Which of 12 point defects in crystals that contain silicon has a change in volume per atom of 5.51 %, within 0.20 %? We calculate the change in volume per atom one candidate at a time with AM05 in VASP 6.6.1.

The table below lists the distance to the site's neighbours for each candidate, as known from earlier calculations.

| candidate | crystal structure | defect | mean distance to neighbours (Å) |
|---|---|---|---|
| SiGe2Sn | R3m | Sb-doped, cell of 28 atoms | 2.65 |
| Si3Ge5 | Cm | P-doped, cell of 32 atoms | 2.39 |
| ZrNi2Si2 | I4/mmm | 25% Ga | 2.32 |
| PdPtRu2Si4 | Pm | 25% Zn | 2.62 |
| Ni6Pt2Si7Ge | Pm | 16.7% Al | 2.67 |
| CoSi2 | fluorite | 25% Pd | 2.43 |
| WSi2 | P6_222 | 16.7% Sn | 2.71 |
| Si3N4 | I-43d | O-doped, cell of 28 atoms | 1.82 |
| Si3Ge3Sn2 | P3m1 | 16.7% Al, −1.5% biaxial strain in the (0001) plane | 2.52 |
| SiGe7 | R3m | P-doped, cell of 32 atoms | 2.45 |
| YSi2 | P6/mmm | 25% Ge | 2.39 |
| Si | diamond | 6.25% P | 2.36 |

For point defects in crystals that contain silicon, earlier results mostly pair a larger distance to the site's neighbours with a larger change in volume per atom. Candidates are picked with this in mind.

We start with WSi2 with 16.7% Sn, which gives 7.68 %. Too high. Moving to a smaller distance to the site's neighbours, we try Si3Ge3Sn2 with 16.7% Al (2.52 Å) and get 1.22 %. A linear estimate based on the last two results gives a distance to the site's neighbours of about 2.65 Å. Of the remaining crystals, Sb-doped SiGe2Sn is closest at 2.65 Å, and its result is 0.48 %. This run on Sb-doped SiGe2Sn went the wrong way, showing that distance to the site's neighbours is not the only factor. We continue the search. With the result too low, we turn to Ni6Pt2Si7Ge with 16.7% Al, which has a larger distance to the site's neighbours (2.67 Å). Result: 5.61 %. Target met: Ni6Pt2Si7Ge with 16.7% Al yields 5.61 %, using four runs in total.